This search goes through 10 crystals of space group Pc one at a time, calculating the band gap with PBEsol in GPAW 26.7.0, until one reaches 4.68 eV within 0.10 eV. The crystal structures had been relaxed beforehand with r2SCAN.

The mean atomic mass is already known for each candidate:

| candidate | mean atomic mass (u) |
|---|---|
| WMoO6 | 47 |
| HfWO4 | 71 |
| Nb2AsP | 73 |
| TiWO4 | 49 |
| ZrHfO4 | 56 |
| ZrWO4 | 57 |
| ScIn3O6 | 49 |
| SiGeO4 | 27 |
| Sc3InO6 | 35 |
| SnSiO4 | 35 |

Going by earlier results for crystals of space group Pc, candidates with a higher mean atomic mass should mostly have a smaller band gap, so the choice is made on that basis. First up is WMoO6: its band gap comes out at 1.67 eV. Since the value falls short, we chose SiGeO4, with a lower mean atomic mass of 27 u, and obtained 4.62 eV. So this is the one, and the search is complete after two runs.